Using PET-OMat-S+D3(BJ) in UPET, we determine at which pressure the volume per atom of SnBi2Sb2Te7 (P-3m1) comes to 31.784 Å³, within 0.080 Å³. The data set covers the settings 0, 0.5, 1 and 1.5 GPa and no others.

At 0 GPa, the starting point, the result is 32.479 Å³. The value so far is too high. Since pressure lowers the volume per atom, the next setting to try is 1 GPa, which gives 31.651 Å³. Since the target falls between the values at 0 GPa and 1 GPa, we try 0.5 GPa, which lies between them, and obtain 32.026 Å³. The target of 31.784 Å³ lies between the results for 0.5 GPa and 1 GPa, which are neighbouring settings, but neither result is within the tolerance. The closer of the two is 1 GPa, at 31.651 Å³. A straight line between the two results reaches the target at about 0.82 GPa.